### Tuning the lattice parameter b of Ti4CN3 (Pmmm) by pressure

Aim: the pressure that brings the lattice parameter b of Ti4CN3 (Pmmm) to 4.225 Å, within 0.003 Å. Method: r2SCAN in the unnamed plane-wave code. The set of settings I can compute is fixed to 0, 3, 6, 9 and 12 GPa, and no other setting can be checked.

At 0 GPa, the first calculation yields 4.252 Å.

So far the value is too high. It is known that pressure usually shortens the lattice parameters. I therefore choose 3 GPa as the next setting and obtain 4.238 Å.

From a straight line through the last two results, I expect the target near 5.8 GPa. At 6 GPa, the nearest setting I can use, the result is 4.224 Å.

This is within the tolerance, so I stop here.